There are 10 crystals that contain potassium to choose from. We want one whose effective electron mass is 0.301 mₑ, within 0.010 mₑ, and we calculate one candidate at a time with WC in FLEUR. Before these calculations, each structure had been relaxed with PBE. For every candidate, the band gap is already known from earlier calculations. Here they are.

```
candidate	structure	band gap (eV)
K4SnS4	P-43m	1.8
K2AgSb	Cmcm	1.1
K2NaCl3	I4/mmm	4.8
KBH4	F-43m	6.1
K2LiSb	Cmcm	0.8
K8Te3Se	Pm-3m	2.0
CsKICl	R3m	3.8
KYF4	R-3m	7.2
K8SeO3	Pm-3m	1.4
K2CuSb	Cmcm	1.1
```

Earlier results for crystals that contain potassium show that those with a larger band gap mostly have a larger effective electron mass. We use this to guide the choice.

The first candidate is KYF4, which gives 0.562 mₑ. That is too high, so next we pick a crystal with a smaller band gap: CsKICl, at 3.8 eV. It gives 0.386 mₑ. Drawing a straight line through the last two results, we expect the target near a band gap of 2.2 eV. The closest remaining candidate is K8Te3Se at 2.0 eV, and it gives 0.306 mₑ. The result lies within the tolerance, so we have found the crystal we wanted after three runs.